# Screening films with (101) faces that contain aluminium for a target work function

Sought among 9 films with (101) faces that contain aluminium: a work function of 3.464 eV, within 0.050 eV. Candidates are calculated one at a time with PBEsol in the unnamed plane-wave code. Known mean nearest-neighbour distances of the candidates, taken from earlier calculations, are listed below.

```
candidate        crystal structure                     film  mean nearest-neighbour distance (Å)
Al3Fe4(101)                 I4/mmm                    8.7 Å                               2.4151
Th2Al(101)                  I4/mcm                   13.5 Å                               3.0337
AlW2Ge3(101)                     –  12 Å, Al at the surface                               2.6116
V4Al2Fe5Cu(101)                  –  11 Å, Cu at the surface                               2.4095
Th8Y2Al5(101)                    –   11 Å, Y at the surface                               3.0159
Al2Fe3Ni5(101)                   –  10 Å, Al at the surface                               2.4495
CrAl(101)                   P4/nmm                   10.6 Å                               2.4114
Th8La2Al5(101)                   –  11 Å, La at the surface                               3.0325
Ti5Al2Sb8(101)                   –  11 Å, Al at the surface                               2.7611
```

Previous results for films with (101) faces that contain aluminium mostly pair a larger mean nearest-neighbour distance with a smaller work function, and candidates are chosen accordingly. Starting with AlW2Ge3(101): work function 4.443 eV. Above the target, so a larger mean nearest-neighbour distance is tried next. Th8La2Al5(101), at 3.0325 Å, gives 2.935 eV. Since the result falls short, the next pick has a smaller mean nearest-neighbour distance: Ti5Al2Sb8(101) at 2.7611 Å, yielding 4.078 eV. The value is above the target, so the next candidate has a larger mean nearest-neighbour distance. This is Th8Y2Al5(101) (3.0159 Å), which gives 3.220 eV. No match found. The wanted crystal should have a mean nearest-neighbour distance from 2.7611 Å to 3.0159 Å, and none of the remaining candidates lies there. The nearest result was that of Th8Y2Al5(101), 3.220 eV.